Biaxial strain in the (110) plane as a means of setting the mean nearest-neighbour distance of GaCuSe2 (I-42d)

For GaCuSe2 (I-42d), the question is which biaxial strain in the (110) plane brings the mean nearest-neighbour distance to 2.429 Å, within 0.001 Å. This is answered by calculations with r2SCAN in the unnamed plane-wave code. Runs are limited to 0, +0.75, +1.5 and +2.25 %, and no intermediate settings are available.

We begin at 0 %, which gives 2.414 Å. Physically, stretching a crystal usually moves its atoms apart. As the value so far is too low, the next run was made with +0.75 %, which yields 2.419 Å.

Drawing a straight line through the two most recent points gives about +2.25 % for the target. The closest setting we can use is +2.25 %, and it yields 2.429 Å. The deviation from the target is now within the tolerance. In all, three runs were made.